For ZrMo2 (cubic Laves), the biaxial strain in the (001) plane is sought at which the maximum zone-centre phonon frequency without LO shift equals 325.8 cm⁻¹ to within 0.7 cm⁻¹. The runs were made in UPET with PET-OMat-S. Only the settings -0.8, 0, +0.8 and +1.6 % are available for the runs.

A first run was made at 0 %, giving 322.1 cm⁻¹.

A second run at +1.6 % was needed, because the value was too low and one run alone gives no direction. It yielded 312.7 cm⁻¹.

A straight line through the last two runs reaches the target at about -0.63 %. The nearest available setting, -0.8 %, was run next and gave 326.2 cm⁻¹.

This agrees with the target of 325.8 cm⁻¹ within the tolerance. The search is therefore completed, after three runs.